At which strain along [11-20] under uniaxial stress does the uniaxial stress of ZrRuN2 (R-3m) come to -14.3 GPa, within 1.0 GPa? Calculations with PBEsol in VASP answer this. Runs are available only at the following settings: -3, -1.5, +1.5 and +3 %.

A first run at +3 % yields 14.0 GPa. So far the result is too high. It is known that more stretching needs more tensile stress, which points the search toward -1.5 %. That run gives -7.3 GPa. Drawing a straight line through the last two results puts the target near -3.0 %. The closest setting on offer is -3 %, and it gives -14.7 GPa. The result lies within the tolerance, and the search is finished.